Runs with PBE in VASP are used to locate the biaxial strain in the (001) plane at which the volume per atom of ZrTaNb2Si8 (C222) equals 15.9 Å³, within 0.1 Å³. The calculations can be done at 0, +1.2, +2.4 and +3.6 % and at no other settings.

Run 1, at 0 %, gives 15.2 Å³. So far the value is too low. The next run uses +1.2 %, chosen because stretching a crystal usually gives it more volume. It gives 15.4 Å³. Straight-line estimate: +4.2 %. Next run at the nearest available setting, +3.6 %. Result 16.0 Å³. That meets the target 15.9 Å³ within tolerance. Search stopped after three runs.